For Sr2MoO4 (I4/mmm), we are looking for the pressure that gives a density of 5.588 g/cm³ within 0.020 g/cm³. Each run is a PBE calculation in CP2K. The available settings are 0, 2, 4 and 8 GPa, and nothing in between can be run.

We started at 0 GPa and got 5.475 g/cm³. Our current value is too low, and pressure raises the density. That tells us which side to search, so the next setting was 2 GPa, giving 5.554 g/cm³. The last step helped but did not reach the target, so we continued to 4 GPa. The result is 5.630 g/cm³. Between the neighbouring settings 2 GPa and 4 GPa lies the target of 5.588 g/cm³, and neither result lands within the tolerance. The nearest is 2 GPa at 5.554 g/cm³. For reference, a straight line through both results hits 5.588 g/cm³ at about 2.9 GPa.